We search 12 crystals that contain magnesium for one with a band gap of 2.76 eV, within 0.10 eV, computing candidates one by one with PBE in VASP 6.6.1.

Earlier calculations give the mean nearest-neighbour distance of each candidate, listed below.

```
candidate,mean nearest-neighbour distance (Å)
MgSnAs2 (P3m1),2.6131
Mg4TeS3 (Amm2),2.5094
MgZn2 (C2/m),2.7671
Mg3Te2Se (P6_3mc),2.7007
MgAl3B8 (Pmmm),1.9532
Mg2SnO4 (spinel),2.0251
MgZn4CdSe2S4 (C222),2.4187
Mg2Zn (R32),2.9852
Mg2HfTiO6 (Pmm2),1.9300
SrMgH4 (Cmc2_1),2.0090
MgTi2PbO6 (I4mm),1.9396
MgZnPb6Se8 (P2/m),2.9755
```

Earlier results for crystals that contain magnesium show that those with a larger mean nearest-neighbour distance mostly have a smaller band gap. This guides the choice of candidates.

Starting from Mg2SnO4, the calculated band gap is 1.90 eV.

Since the result falls short, the next pick has a smaller mean nearest-neighbour distance: Mg2HfTiO6 at 1.9300 Å, yielding 2.77 eV.

That matches the target of 2.76 eV, and the search among crystals stops here.